This section describes how I searched 10 crystals of space group I-42m for an effective hole mass of 1.646 mₑ (within 0.050 mₑ), computing the effective hole mass for each candidate in turn with PBE in VASP 6.6.1. The minimum direct gap of each candidate is known from earlier calculations and is listed below.

| candidate | minimum direct gap (eV) |
|---|---|
| Ca2GaCuSe4 | 0.905 |
| Zr2HfTiS8 | 0.739 |
| Zr3HfSe8 | 0.734 |
| Zr2HfTiO8 | 3.520 |
| SrCaZr2O6 | 3.780 |
| Cu2HgI4 | 0.571 |
| TlAg2AsO4 | 1.703 |
| NaLaZr2O6 | 3.750 |
| Hf3TiO8 | 3.482 |
| ZnAg2GeS4 | 0.492 |

Earlier results for crystals of space group I-42m show that those with a larger minimum direct gap mostly have a larger effective hole mass. I used this to guide the choice of the next candidate. Starting with Zr3HfSe8, I obtain 0.320 mₑ. The value is below the target. Moving to a larger minimum direct gap, I calculated Hf3TiO8, whose minimum direct gap is 3.482 eV, and found 1.651 mₑ. For Hf3TiO8, I obtain 1.651 mₑ, which satisfies the target after two runs.